Searching crystals of space group Fm-3m for a chosen formation energy

To find which of 12 crystals of space group Fm-3m reaches a formation energy of -2.459 eV/atom, to within 0.100 eV/atom, the candidates go through r2SCAN calculations in VASP one at a time. The table shows the mean nearest-neighbour distance for every candidate, taken from earlier calculations.

| candidate | mean nearest-neighbour distance (Å) |
|---|---|
| HfVIr6 | 2.744 |
| Sr2ZrGeO6 | 2.096 |
| TiCd2SiO6 | 1.958 |
| Cs2LiLaCl6 | 2.842 |
| NaLaTa2O6 | 2.168 |
| La2TiAlSe6 | 2.654 |
| Cs2LiLaBr6 | 3.006 |
| ZrNbPb2O6 | 2.199 |
| Cd7Ag | 3.089 |
| K3PCl6 | 2.726 |
| Cs2LiLaF6 | 2.370 |
| Rb3Sb | 3.833 |

The search is guided by earlier results for crystals of space group Fm-3m, in which a larger mean nearest-neighbour distance usually came with a higher formation energy.

The search starts with Cs2LiLaBr6, whose formation energy turns out to be -2.234 eV/atom. That is too high, so the next candidate should have a smaller mean nearest-neighbour distance: Cs2LiLaCl6, at 2.842 Å. It gives -2.459 eV/atom. This is the crystal the search was looking for, found after two runs.